Thickness of a film with (110) faces and the minimum direct gap of GaAlN2 (P4/mmm)

For GaAlN2 (P4/mmm), the thickness of a film with (110) faces is sought that gives a minimum direct gap of 3.183 eV to within 0.007 eV. Each setting is evaluated with PBE0@PBE in GPAW 26.7.0. The crystal structures were relaxed beforehand with PBEsol. Runs can be carried out at 6.2, 10.3, 14.5 and 18.6 Å, and at no other settings.

The first run, at 18.6 Å, gives 3.319 eV. Because the opening run at the extreme end of the range already produced a value above the target, the search could move in one direction only. At 14.5 Å the result was 3.318 eV.

Since the last step did not go far enough, the setting is moved further in the same direction, to 10.3 Å, where the result is 3.289 eV. The last step moved in the right direction but not far enough. A run further on, at 6.2 Å, gives 3.181 eV. That value is acceptable, and the search is complete.